Finding the biaxial strain in the (100) plane at which Zn2CdO3 (Imm2) reaches a target mean nearest-neighbour distance

At what biaxial strain in the (100) plane is the mean nearest-neighbour distance of Zn2CdO3 (Imm2) 2.008 Å, to within 0.001 Å? We find out with PET-OMAD-S calculations in UPET 0.3.1. Runs are possible only at -0.75, 0, +0.75 and +1.5 %.

We start at 0 % and get 2.003 Å. With the value too low, the search turns to +1.5 %, because stretching a crystal usually moves its atoms apart. The run gives 2.015 Å. A linear estimate places the target at about +0.62 %. Since +0.75 % is the nearest available setting, the next run uses it and gives 2.008 Å. With this result inside the tolerance, the search ends. It takes three runs in all.